## Zn2CdHgS4 (P3m1): volume per atom as a function of biaxial strain in the (0001) plane

This entry seeks the biaxial strain in the (0001) plane at which Zn2CdHgS4 (P3m1) has a volume per atom of 23.65 Å³. A deviation of 0.05 Å³ is accepted. The runs use SevenNet-0 in SevenNet. The permitted settings are -1.2, 0, +1.2 and +2.4 %. Runs at other settings are not possible.

The first run, at +2.4 %, gives 24.01 Å³.

It is known that stretching a crystal usually gives it more volume. The value reached so far is too high. The next run therefore uses 0 %. Its result is 23.30 Å³.

By a linear estimate, the target lies near +1.2 %. The next run uses +1.2 %, which is nearest. It gives 23.65 Å³.

The tolerance is met. The search is complete after three runs.